At what strain along [001] under uniaxial stress does the density of MnNiSb (half-Heusler) equal 7.92 g/cm³ to within 0.01 g/cm³? This is determined by PBEsol calculations in GPAW 26.7.0. Only the settings -1.2, 0, +1.2 and +2.4 % can be computed.

Run 1: at +2.4 %, result 7.88 g/cm³. It is known that stretching a crystal usually lowers its density. With the present value too low, the next run uses +1.2 % and gives 7.92 g/cm³. The deviation from 7.92 g/cm³ is within the tolerance. The search is complete after two runs.